The lattice parameter a of GaN (wurtzite) is to be brought to 3.3388 Å, within 0.0400 Å, by adjusting the share of N replaced by As. Each run is an r2SCAN calculation in VASP 6.6.1. Only the settings 0, 16.7, 66.7, 83.3 and 100 % may be used for the runs.

The first calculation, at 0 %, yields 3.1890 Å. The search began at the end of the range. That first value was too low. So the remaining settings all lie on one side. Next comes 66.7 %, which gives 3.7090 Å.

Linear estimation from the last two runs suggests 19 %. Taking the nearest available setting, 16.7 %, one obtains 3.3230 Å. That result lies within the tolerance, and the search is complete.